The question addressed was at which strain along [111] under uniaxial stress the mean nearest-neighbour distance of CdTe (zinc blende) attains 2.7709 Å, within 0.0004 Å. It was answered by PET-OMAD-S+D3(BJ) calculations performed with UPET. No runs can be carried out except at -1, -0.5, 0, +0.5 and +1 %.

A first calculation was made at 0 %, yielding 2.7768 Å. So far the result is too high. It is known that stretching a crystal usually moves its atoms apart. Accordingly, -1 % is chosen as the next setting, and 2.7707 Å is obtained. The tolerance is met, and the search is concluded with two runs in total. By interpolation between the runs, exactly 2.7709 Å would be reached at about -0.967 %.